For TiVSi2 (Cmmm), the pressure is sought at which the mean nearest-neighbour distance equals 2.504 Å to within 0.002 Å. The runs were made in SIESTA with PBE. The choice of setting is confined to 0, 4, 8 and 12 GPa, as runs cannot be performed anywhere else.

A first run was made at 0 GPa, giving 2.531 Å. The value obtained so far is too high. Since pressure usually brings the atoms closer together, the next run is made with 8 GPa, which gives 2.503 Å. The result lies within the tolerance of the target, and no further runs are made. In total, two runs were required. Interpolation between the runs places the exact value of 2.504 Å at about 7.71 GPa.